This search covers 11 crystals of three elements. The goal is a density of 9.50 g/cm³, within 0.20 g/cm³. Candidates are calculated one at a time with PBEsol in the unnamed plane-wave code. The table below lists the candidates with their known mean atomic mass.

| candidate | structure | mean atomic mass (u) |
|---|---|---|
| TiFeO3 | R-3 | 30.3 |
| SrCaO2 | P4/mmm | 39.9 |
| TaNb3S8 | Cmmm | 59.7 |
| Cd2SeS | I-42d | 84.0 |
| LuHO2 | Pmn2_1 | 52.0 |
| ZnPb6S7 | R-3m | 109.5 |
| TaGaN2 | P3m1 | 69.7 |
| Al2In3Sb5 | R3m | 100.7 |
| AlGaO3 | C2/m | 28.9 |
| ZrSnO4 | C2/m | 45.7 |
| TaWC2 | R-3m | 97.2 |

For crystals of three elements, earlier results link two properties. A higher mean atomic mass mostly comes with a higher density. We pick candidates with this in mind. First comes LuHO2. The calculated density is 8.10 g/cm³. The last result is too low. We therefore try TaGaN2, whose mean atomic mass of 69.7 u is higher. This gives 9.43 g/cm³. The result is close enough to the target. This crystal is the answer.